Which of 12 crystals that contain tin has an effective hole mass of 0.7 mₑ, within 0.1 mₑ? The effective hole mass is calculated with r2SCAN in GPAW 26.7.0, one candidate at a time.

The band gap of each candidate is known from earlier calculations:

| candidate | band gap (eV) |
|---|---|
| CsSnI2Br (Pmmm) | 1.8 |
| MgCdSn2O6 (R3) | 2.4 |
| SiGeSn2Se4S4 (C2) | 2.2 |
| CaHf2SnO6 (Amm2) | 3.7 |
| ZrTiSn2O6 (Fm-3m) | 2.1 |
| AlAgSnTe4 (I-4) | 0.9 |
| Cs2SnPbBr4Cl2 (I4/mmm) | 1.3 |
| BaTi2SnO6 (Amm2) | 2.0 |
| HfSn3O8 (Pmmm) | 2.4 |
| ZrSnPb2O6 (I4/m) | 2.8 |
| CdGe2SnO7 (C2) | 2.6 |
| HfTi2SnO8 (Imm2) | 2.4 |

In previous results for crystals that contain tin, the effective hole mass is mostly larger when the band gap is larger. That trend guides which candidate to try.

1. First calculated: CsSnI2Br, giving 0.3 mₑ.
2. That is below the target, so the next candidate has a larger band gap: SiGeSn2Se4S4, at 2.2 eV. It gives 0.9 mₑ.
3. The linear estimate from the last two results is a band gap of about 2.1 eV. The closest remaining candidate is ZrTiSn2O6 (2.1 eV). It gives 0.4 mₑ.

The runs are finished, with no crystal reaching the target. The search rule and the results collected so far suggest a band gap between 2.1 eV and 2.2 eV. Among the candidates not yet tried, none falls between these two values. The best result came from SiGeSn2Se4S4, at 0.9 mₑ.